Our question is this: which biaxial strain in the (10-10) plane brings the minimum direct gap of CdZnS2 (P3m1) to 2.222 eV, to within 0.010 eV? To find out, we run calculations with HSE06@PBE in GPAW 26.7.0. The crystal structures themselves come from an earlier relaxation with PBEsol, a separate method. Only the settings 0, +1, +2 and +3 % can be used for the runs, so we have to pick from this list.

The calculation at 0 % comes first and gives 2.322 eV.

Here is what we know so far: the first run used the end of the range, and its value is too high. The remaining settings all lie on one side of it. Trying +1 % next, we get 2.227 eV.

This falls within the tolerance, so the search is finished.